# Finding the biaxial strain in the (001) plane that gives LuInAu2 (Heusler) a chosen volume per atom

At which biaxial strain in the (001) plane does the volume per atom of LuInAu2 (Heusler) come to 20.964 Å³, within 0.030 Å³? The following runs with PBE in GPAW 26.7.0 settle this. The available settings are -3, -1.5, 0, +1.5 and +3 %. Calculations at any other setting cannot be requested.

A first run at 0 % yields 20.824 Å³. So far the result is too low, and stretching a crystal usually gives it more volume. The search therefore moves to +1.5 %, on the side that corrects this, and obtains 20.954 Å³. This meets the target within the tolerance, and the search is complete after two runs.